The pressure at which the minimum direct gap of Al7GaN8 (P3m1) reaches 3.49 eV, within 0.01 eV, was sought by calculations at the PBE level with VASP. No runs can be carried out except at 0, 1.5, 3 and 4.5 GPa.

The search was started at 0 GPa. The result was 3.36 eV. A value below the target was obtained in the first run, which used a setting at one end of the range. The search is therefore continued on the one remaining side, with 1.5 GPa. The result is 3.42 eV. Drawing a straight line through the last two points yields about 3.3 GPa for the target. The next run was therefore performed at 3 GPa, giving 3.47 eV. The target was approached but not reached. The setting was therefore advanced to 4.5 GPa, which gave 3.53 eV. The search is ended without a suitable setting. For the neighbouring settings 3 GPa and 4.5 GPa, results on either side of 3.49 eV were obtained, and neither lies within the tolerance. The nearest result, 3.47 eV, was given by 3 GPa. Linear interpolation between the two places the target at about 3.5 GPa.

The following table lists every run in the sequence in which it was carried out.

| pressure (GPa) | minimum direct gap (eV) |
|---|---|
| 0 | 3.36 |
| 1.5 | 3.42 |
| 3 | 3.47 |
| 4.5 | 3.53 |